Locating a crystal of specified lattice parameter a among crystals with the rock-salt structure

The task is to find, among 11 crystals with the rock-salt structure, one with a lattice parameter a of 6.335 Å to within 0.090 Å. Candidates are calculated one by one with PBE+D3 in VASP. The following table gives the known mean atomic mass of every candidate.

| candidate | mean atomic mass (u) |
|---|---|
| LaSb | 130 |
| AlN | 20 |
| NaI | 75 |
| NaCl | 29 |
| LiF | 13 |
| AgF | 63 |
| KF | 29 |
| NaF | 21 |
| GaAs | 72 |
| BP | 21 |
| NaBr | 51 |

For crystals with the rock-salt structure, earlier calculations indicate that the lattice parameter a is mostly larger where the mean atomic mass is higher. The selection of candidates follows this trend. The search begins with NaF, which gives 4.635 Å. The value lies below the target, so NaI, whose mean atomic mass of 75 u is higher, is calculated next, giving 6.397 Å. This crystal meets the target within the tolerance and is the one sought, found after two runs.